### Finding a target maximum zone-centre phonon frequency without LO shift among crystals that contain oxygen

The question was which of 12 crystals that contain oxygen had a maximum zone-centre phonon frequency without LO shift of 3403 cm⁻¹, within 100 cm⁻¹. We calculated the maximum zone-centre phonon frequency without LO shift one candidate at a time, with PBE+D3(BJ) in VASP. Each candidate had a volume per atom from previous calculations. These values are listed below.

```
candidate	volume per atom (Å³)
HfZnAl2O6 (P-3m1)	11.3
V2O5 (Pmmn)	12.9
NbCuSe2O7 (Cmcm)	13.5
Na2SO4 (Fddd)	12.5
CdSnO2 (I4mm)	18.4
MgH2O2 (P-3m1)	7.9
BiBrO (P4/nmm)	20.9
H2O (I4_1/amd)	6.2
ZnPb3O4 (P4mm)	18.4
ZnSn2O3 (P2_1/m)	17.2
ZnO (P4_2/mnm)	12.7
MgSnO2 (I4mm)	17.0
```

The choice followed earlier results for crystals that contain oxygen. In these, the maximum zone-centre phonon frequency without LO shift was mostly lower where the volume per atom was larger.

1. We started with MgSnO2. It gave 570 cm⁻¹.
2. The value fell short, so we moved to a smaller volume per atom. H2O, at 6.2 Å³, gave 3447 cm⁻¹.

That was within the tolerance, so this crystal was the one sought. No more crystals were tried.